Calculations with PBE in GPAW 26.7.0 determine the biaxial strain in the (11-20) plane at which the mean nearest-neighbour distance of ZrB2 (P6/mmm) comes to 2.0652 Å, within 0.0030 Å. The choice of setting is restricted to -2.4, -1.6, -0.8 and 0 %.

At -2.4 %, the first result is 2.0156 Å. The value so far is too low. Since stretching a crystal usually moves its atoms apart, the next setting is -0.8 %, which gives 2.0499 Å.

By a straight line through the last two results, the target lies at about -0.09 %. Run at the nearest setting, 0 %: 2.0672 Å. The target 2.0652 Å is met within the tolerance, which ends the search after three runs.